Which of 11 crystals that contain aluminium has a formation energy of -0.471 eV/atom, within 0.040 eV/atom? We compute the formation energy one candidate at a time with PBEsol in SIESTA.

The table lists the mean nearest-neighbour distance of each candidate, taken from earlier calculations.

<table>
<tr><th>candidate</th><th>mean nearest-neighbour distance (Å)</th></tr>
<tr><td>Sr2NbAlO6 (P4/mmm)</td><td>2.08</td></tr>
<tr><td>TiAlCu (P3m1)</td><td>2.66</td></tr>
<tr><td>AlIn3Sb3N (R3m)</td><td>2.35</td></tr>
<tr><td>Al2GaIn3N6 (Cm)</td><td>1.97</td></tr>
<tr><td>Lu3AlC (Pm-3m)</td><td>2.54</td></tr>
<tr><td>Sc2AlGaIn2N6 (Cm)</td><td>2.02</td></tr>
<tr><td>AlIn5Sb4P2 (P3m1)</td><td>2.67</td></tr>
<tr><td>ScAl2GaP4 (Pm)</td><td>2.39</td></tr>
<tr><td>Ti3AlC2 (P6_3/mmc)</td><td>2.22</td></tr>
<tr><td>Mg5Al3 (Amm2)</td><td>3.00</td></tr>
<tr><td>ZrAl2 (Fddd)</td><td>2.69</td></tr>
</table>

Earlier results show that, for crystals that contain aluminium, the formation energy is mostly higher when the mean nearest-neighbour distance is larger. This guides which candidate comes next. Starting with TiAlCu, the formation energy comes out as -0.061 eV/atom. Since the value is too high, we pick Lu3AlC with its smaller mean nearest-neighbour distance (2.54 Å) and obtain -0.489 eV/atom. That matches -0.471 eV/atom within tolerance, and this crystal is the one looked for, found after two runs.